The pressure is adjusted until the lattice parameter a of GeC (P6_3/mmc) lies within 0.001 Å of 3.229 Å. Each run uses rev-vdW-DF2 as implemented in Quantum ESPRESSO. Each calculation must use one of the settings 0, 0.5, 1, 1.5 and 2 GPa. Settings outside this list are not available.

A first calculation is made at 0 GPa. It yields 3.231 Å. The last result was too high. The correction follows from the fact that pressure usually shortens the lattice parameters. The next run was made at 1 GPa. This gave 3.226 Å. Following a straight line through the two latest results, the target should lie near 0.40 GPa. The run is made at 0.5 GPa and yields 3.228 Å. This result lies within the tolerance, so the search ends here.